Finding the share of Hf replaced by Si at which HfO2 (rutile) reaches a wanted volume per atom

For HfO2 (rutile), we ask which share of Hf replaced by Si gives a volume per atom of 11.43 Å³, with a tolerance of 0.20 Å³, and answer it with r2SCAN runs in the unnamed code. Runs can be performed at 0, 25, 50, 75 and 100 %, but not at any intermediate setting.

At 75 %, the first result is 9.02 Å³. The value is below the target. A second run at 100 % is needed to find the direction, and gives 7.79 Å³. A linear estimate from the last two results points to about 26 %, so we run at 25 % and obtain 11.30 Å³. This is within the tolerance, so the search ends here after three runs.